Here the aim was an elastic constant C11 of 77.3 GPa, within 10.0 GPa, among 15 crystals that contain aluminium. Each candidate was calculated in turn at the SevenNet-l3i5 level in SevenNet 0.13.0.

For each candidate, the table below lists the formation energy from earlier calculations.

\begin{tabular}{lr}
\hline
candidate & formation energy (eV/atom) \\
\hline
TiAlP2 (P-4m2) & -0.602 \\
LaAlPbO4 (I4mm) & -2.562 \\
AlInAs2 (P-4m2) & -0.361 \\
SrAl2Ge2O8 (P-3) & -2.469 \\
AlAgTe2 (R-3m) & -0.209 \\
Hf2NbAlN4 (I-4m2) & -1.301 \\
TiAlCo (half-Heusler) & 0.220 \\
Zr3AlMo2N6 (P3m1) & -0.902 \\
Al2Co2Pt (I4/mmm) & -0.643 \\
HfAl2PbO6 (P-3m1) & -2.543 \\
Al2Mo (antifluorite) & 0.548 \\
Al10WMo (P312) & -0.232 \\
AlNiCu2 (Heusler) & -0.218 \\
AlInCu2O4 (P-3m1) & -1.518 \\
Al2Re (CdI2 type) & -0.292 \\
\hline
\end{tabular}

The choice of the next candidate was based on earlier results for crystals that contain aluminium, in which a higher formation energy mostly accompanies a lower elastic constant C11.

1. With Al10WMo as the first candidate, the elastic constant C11 is 169.7 GPa.
2. Next, Al2Mo was chosen for its higher formation energy of 0.548 eV/atom, since the previous value was too high. It yields 75.0 GPa.

Accordingly, this is the crystal being sought, found after two runs.